Looking through crystals of four elements for a set value of band gap

Which of these 15 crystals of four elements reaches a band gap of 2.83 eV, within 0.10 eV? We find out by running r2SCAN in VASP on one candidate after another. For the structures, we relied on a prior relaxation with PBE.

For each candidate we already know the mean atomic mass, shown in the table below.

```
candidate	mean atomic mass (u)
Li2TaNbO6 (R-3)	38
Al6SbAs3P2 (Cm)	48
K4Si7Sn5P12 (Pm)	47
Sr2Ta2GaIr4 (C2/m)	153
Na2TaBiO6 (P4/mmm)	53
Ga2In3AsN4 (R3m)	61
Zr2HfGeO8 (P2/m)	47
TiNb2CN2 (I4mm)	46
Li4TaSbO6 (C2)	36
In6As3P2N (P31m)	82
TaNbGeSe (P1)	106
Zr2HfTiO8 (P-1)	45
Li2TaOF5 (P3_1)	34
ScAlIn4N6 (Cm)	51
ZrHfPb2O6 (P4/mmm)	78
```

We can use a trend from earlier results. For crystals of four elements, the band gap is mostly smaller where the mean atomic mass is higher. First up is TiNb2CN2, with a band gap of 0.00 eV. Too low, so we move to a lower mean atomic mass and try Li2TaOF5 (34 u), which gives 5.15 eV. A straight line through the last two results puts the target at a mean atomic mass of about 39 u. Of those left, Li2TaNbO6 comes nearest (38 u), and it gives 3.20 eV. Too high, so we move to a higher mean atomic mass and try Zr2HfTiO8 (45 u), which gives 2.84 eV. This is the crystal we were looking for, found after four runs.